This search looks for a band gap of 1.05 eV, within 0.04 eV, among 9 crystals that contain selenium. Each candidate is calculated in turn with revPBE+D3(BJ) in Quantum ESPRESSO 7.5. The crystal structures were relaxed beforehand with r2SCAN.

The mean atomic mass is already known for every candidate, as listed below.

```
candidate	structure	mean atomic mass (u)
Zn3TeSeS	P3m1	72.5
Cd10Te8SeS	Pm	112.8
Au3AsSe4	I-42m	122.7
MgZn2CdTe2Se2	Cmm2	85.1
Mg3TeSeS	P3m1	51.9
Zn2CdHgTe2Se2	Cmm2	107.1
Cu3AsSe4	I-42m	72.7
Hg3TeSeS	P3m1	140.1
ZnCdSeS	Pm	72.2
```

Among crystals that contain selenium, those with a higher mean atomic mass mostly have a smaller band gap, according to earlier results. The search uses this trend. We start with Cu3AsSe4, which gives 0.00 eV. Since the value is below the target, we try Mg3TeSeS, with a lower mean atomic mass of 51.9 u. This gives 1.72 eV. This exceeds the target. The next candidate has a higher mean atomic mass. We choose Zn3TeSeS, with 72.5 u, which yields 0.50 eV. By a linear estimate, the target corresponds to a mean atomic mass of about 63.2 u. ZnCdSeS, at 72.2 u, is the nearest remaining choice. It yields 1.02 eV. With this result inside the tolerance, the search identifies this crystal and stops.